Biaxial strain in the (001) plane required for a target strain normal to the plane of Zr2Hf2Si3Ge (Pm)

The biaxial strain in the (001) plane is sought at which Zr2Hf2Si3Ge (Pm) has a strain normal to the plane of 2.173 % within 0.200 %. Each run is a PET-MAD-S 1.6 calculation in UPET. Calculations are available only at -2.4, -1.2, +1.2 and +2.4 %.

At -1.2 %, the first result is 1.077 %. So far the value is too low, and a crystal that is stretched in a plane usually gets thinner across it. This points to -2.4 %, which gives 2.198 %. The result is within the tolerance, so the search stops here, after two runs. Interpolation between the runs puts exactly 2.173 % at about -2.37 %.